Runs with PBEsol in the unnamed code search for the share of Si replaced by Ru that brings the lattice parameter a of Si2N2O (Cmc2_1) to 9.1483 Å, within 0.0200 Å. At 0, 6.25, 12.5 and 25 % a run is possible, and at no other setting.

The first run, at 0 %, gives 8.9210 Å. Already at an end of the range, the first run gave a value that is too low. That leaves settings on one side only. Next is 6.25 %, which gives 9.0249 Å. From the last two runs, a linear estimate gives roughly 13.7 %. 12.5 % is the nearest setting on offer, and it yields 9.1377 Å. That is within the tolerance of the target, so the search ends.